## A search among crystals that contain scandium for a given formation energy

Which of 10 crystals that contain scandium has a formation energy of −1.21 eV/atom, to within 0.10 eV/atom? To answer this, candidates are calculated one after another with SevenNet-0, using SevenNet. The table below records the mean nearest-neighbour distance of the candidates, taken from earlier calculations.

<table>
<tr><th>candidate</th><th>mean nearest-neighbour distance (Å)</th></tr>
<tr><td>ScAlBi2O6 (P-6m2)</td><td>2.0644</td></tr>
<tr><td>ScNiGe (P-62m)</td><td>2.5782</td></tr>
<tr><td>Y2Sc3InN6 (Cm)</td><td>2.2857</td></tr>
<tr><td>Sc2TeO2 (I4/mmm)</td><td>2.3528</td></tr>
<tr><td>Sc2Ge2Te5 (Cm)</td><td>2.8423</td></tr>
<tr><td>Sc2TeSe2 (I-4m2)</td><td>2.6743</td></tr>
<tr><td>Sc3TiN4 (Pm-3m)</td><td>2.2241</td></tr>
<tr><td>LaLuSc2O6 (P-3m1)</td><td>2.1231</td></tr>
<tr><td>Sr2ScBiO6 (P4/mmm)</td><td>2.2275</td></tr>
<tr><td>GdScO3 (P3m1)</td><td>2.1732</td></tr>
</table>

Among crystals that contain scandium, earlier results indicate that a larger mean nearest-neighbour distance mostly goes with a higher formation energy. The selection of candidates is guided accordingly.

The first candidate is Sc2TeO2, whose formation energy comes out as −2.79 eV/atom. The result lies below the target. Accordingly, Sc2TeSe2 was selected, whose mean nearest-neighbour distance of 2.6743 Å is larger. Its calculation yielded −1.36 eV/atom. The last result is too low, so a crystal with a larger mean nearest-neighbour distance was taken next: Sc2Ge2Te5, with a mean nearest-neighbour distance of 2.8423 Å. It gave −0.70 eV/atom. The search has concluded without a match. On the basis of the results so far and the rule that guided the search, the wanted crystal should have a mean nearest-neighbour distance between 2.6743 Å and 2.8423 Å, but none of the untried candidates falls in that interval. The closest result was that of Sc2TeSe2, at −1.36 eV/atom.